### Tuning the volume per atom of PbS (rock salt) by biaxial strain in the (001) plane

The task in this entry is to find the biaxial strain in the (001) plane at which the volume per atom of PbS (rock salt) comes to 27.35 Å³, with a tolerance of 0.07 Å³. I use PBE in Quantum ESPRESSO. Calculations can be done at -1.5, -0.75, 0, +0.75 and +1.5 % and at no other settings.

I start at 0 % and obtain 27.04 Å³. The value so far is too low. Since stretching a crystal usually gives it more volume, I move to +1.5 %, which gives 27.75 Å³.

On a straight line through the last two runs the target lies at about +0.65 %, so I go to +0.75 %, the nearest setting on offer. It gives 27.39 Å³. The result falls inside the tolerance, and I stop the search at this point.